Finding the biaxial strain in the (001) plane that gives Cs2SnCl6 (Fm-3m) a chosen strain normal to the plane

We want the strain normal to the plane of Cs2SnCl6 (Fm-3m) to come to -0.40 %, give or take 0.09 %, by changing the biaxial strain in the (001) plane. Each run is a calculation with r2SCAN in VASP. Only the following settings are available for runs: -1, -0.5, +0.5 and +1 %.

A first calculation at -1 % yields 0.95 %.

The value so far is too high. Since a crystal that is stretched in a plane usually gets thinner across it, the next setting should be +0.5 %. The run at +0.5 % gives -0.46 %.

We have reached the target of -0.40 % within the tolerance, which ends the search.